A crystal with the wanted maximum zone-centre phonon frequency without LO shift among crystals of three elements

We looked for a crystal with a maximum zone-centre phonon frequency without LO shift of 654.0 cm⁻¹, give or take 40.0 cm⁻¹, among 12 crystals of three elements. Candidates were calculated one by one with PBE in the unnamed plane-wave code.

For each candidate, the mean atomic mass is already available:

| candidate | mean atomic mass (u) |
|---|---|
| CdHgS2 (P4/mmm) | 94.28 |
| Si10GeC (Cm) | 30.46 |
| Sn3Se2S (Immm) | 91.02 |
| MnNi6O8 (Fm-3m) | 35.67 |
| Co2NiRu3 (P4/mmm) | 79.96 |
| Ge3TeS2 (P-3m1) | 68.27 |
| Rb2HfCl6 (Fm-3m) | 62.46 |
| Ti3CN2 (P-3m1) | 30.60 |
| HfSO5 (Pnma) | 41.51 |
| LaB5C (P4mm) | 29.28 |
| NiCu3Pt2 (P-3m1) | 106.58 |
| HfSnO4 (I4_1md) | 60.20 |

For crystals of three elements, earlier results point to a rule: a higher mean atomic mass usually means a lower maximum zone-centre phonon frequency without LO shift. That guides the choice of candidates. First up is Rb2HfCl6. Its maximum zone-centre phonon frequency without LO shift comes out at 318.3 cm⁻¹. That is too low, so next comes a crystal with a lower mean atomic mass: MnNi6O8, at 35.67 u. It gives 560.6 cm⁻¹. Too low. We move to a lower mean atomic mass and try LaB5C (29.28 u), which gives 1278.9 cm⁻¹. A straight line through the last two results puts the target at a mean atomic mass of about 34.84 u. Of the crystals left, Ti3CN2 comes nearest (30.60 u) and gives 641.6 cm⁻¹. This crystal is the one we were after, and the search ends.